# MnFeNiPt (P4mm): biaxial strain in the (100) plane for a specified mean nearest-neighbour distance

For MnFeNiPt (P4mm), the biaxial strain in the (100) plane giving a mean nearest-neighbour distance of 2.4577 Å, within 0.0030 Å, is located through LDA calculations in the unnamed code. The available settings are limited to -1.5, 0, +1.5 and +3 %. No other values can be run.

Starting at 0 % gives 2.4838 Å.

The current value is too high, and stretching a crystal usually moves its atoms apart. The search therefore moves to -1.5 %. The result there is 2.4575 Å.

This is close enough to 2.4577 Å. The search is complete.